# Looking through crystals that contain nickel for the maximum atomic spin moment we are after

The goal is a maximum atomic spin moment of 0.693 μB, within 0.100 μB. The candidates are 14 crystals that contain nickel. We compute them one by one using PBEsol in SIESTA. Earlier calculations already give the density of states near the Fermi level for each candidate. The table shows them.

<table>
<tr><th>candidate</th><th>structure</th><th>DOS within 0.2 eV of the Fermi level (states/eV per atom)</th></tr>
<tr><td>FeNiAs</td><td>P-62m</td><td>0.9</td></tr>
<tr><td>Fe2CoNi</td><td>Pmmm</td><td>1.0</td></tr>
<tr><td>NiPd</td><td>CsCl type</td><td>1.5</td></tr>
<tr><td>Fe2CoNi</td><td>R-3m</td><td>1.2</td></tr>
<tr><td>FeNiP</td><td>P-62m</td><td>0.6</td></tr>
<tr><td>NiAu</td><td>R-3m</td><td>1.3</td></tr>
<tr><td>MnFeNiPd</td><td>P4mm</td><td>0.7</td></tr>
<tr><td>Ni2Pt</td><td>P2/m</td><td>1.6</td></tr>
<tr><td>Fe5Co2Ni3</td><td>P4/mmm</td><td>0.9</td></tr>
<tr><td>Co2Ni3Pt3</td><td>Pmmm</td><td>1.4</td></tr>
<tr><td>Fe2CoNi4Pt</td><td>Pmm2</td><td>0.7</td></tr>
<tr><td>Fe2Ni3Pt3</td><td>Pmmm</td><td>0.8</td></tr>
<tr><td>MnCoNi6</td><td>P4/mmm</td><td>1.2</td></tr>
<tr><td>FeNiCu</td><td>P3m1</td><td>0.7</td></tr>
</table>

For crystals that contain nickel, a higher density of states near the Fermi level mostly goes with a smaller maximum atomic spin moment. That is what earlier results show. So it guides which candidate we pick.

The first candidate is Fe5Co2Ni3. Its maximum atomic spin moment comes out at 2.555 μB. The value is above the target. Next comes a crystal with a higher density of states near the Fermi level: NiPd, at 1.5 states/eV per atom. Its result is 0.745 μB. This is close enough to 0.693 μB. So this crystal is the one we wanted.